**Finding the biaxial strain in the (001) plane at which VNiPt (Pmmm) reaches a target in-plane stress**

The aim is to find the biaxial strain in the (001) plane at which VNiPt (Pmmm) has an in-plane stress of −7.629 GPa, within 1.000 GPa. Each run is a PBEsol calculation in the unnamed code. Calculations are limited to -3, -1.5, +1.5 and +3 %.

The search begins at +3 %, which gives 12.890 GPa. Value too high. The correction follows from the fact that more stretching needs more tensile stress, so −1.5 % is run next and gives −7.524 GPa. This is within the tolerance, and the search ends after two runs.